### Finding the number of layers that gives MoS2 (P6_3/mmc) a chosen ionisation energy

At which number of layers does the ionisation energy of MoS2 (P6_3/mmc) equal 5.49 eV, within 0.02 eV? Calculations with LDA in VASP settle it. Only 1, 2, 3 and 4 layers can be used. Other settings are not available for runs.

The search starts at 2 layers. The result is 5.63 eV. The result lies above the target. A second setting is needed to see the trend. At 3 layers, the value is 5.50 eV. The result meets the target of 5.49 eV within the tolerance. The search stops after two runs.